Finding a given shear modulus among crystals that contain aluminium

Which of 9 crystals that contain aluminium comes to a shear modulus of 32 GPa, give or take 4 GPa? To find out, PET-OMAD-S calculations in UPET are run for one candidate at a time.

Earlier calculations give the formation energy of each candidate, as listed in the table below.

```
candidate          formation energy (eV/atom)
Al2InSb3 (P3m1)                         -0.09
Al4As3P (P-43m)                         -0.46
Al2Ru3Si (P-3m1)                        -0.72
Sc2AlGaN4 (C2/m)                        -1.39
YSc2Al2N5 (R3m)                         -1.63
CaAl2 (I4/mmm)                          -0.12
Al2In2Sb3P (P3m1)                       -0.12
BaLaAl8 (Cmmm)                          -0.23
Al2GaAs2N (P3m1)                        -0.37
```

Earlier results for crystals that contain aluminium show that those with a higher formation energy mostly have a lower shear modulus, and this guides the choice of candidates. The calculation for YSc2Al2N5, the first candidate, yields a shear modulus of 136 GPa. To bring the result down, a crystal with a higher formation energy is needed, and Al2GaAs2N, with a formation energy of -0.37 eV/atom, gives 33 GPa. This meets the target of 32 GPa within the tolerance, so this crystal is the match, after two runs.